I want the biaxial strain in the (0001) plane at which ZrMoTe4 (P-6m2) has a volume per atom of 29.3 Å³, to within 0.1 Å³. The runs are rev-vdW-DF2 calculations in VASP. The settings available to me are 0, +1.5, +3 and +4.5 %, and no others.

I start at +3 %, which gives 28.7 Å³.

The last result is too low, and stretching a crystal usually gives it more volume. I therefore chose +4.5 % as the next setting. Result: 29.3 Å³. That is inside the tolerance, and I need no further runs.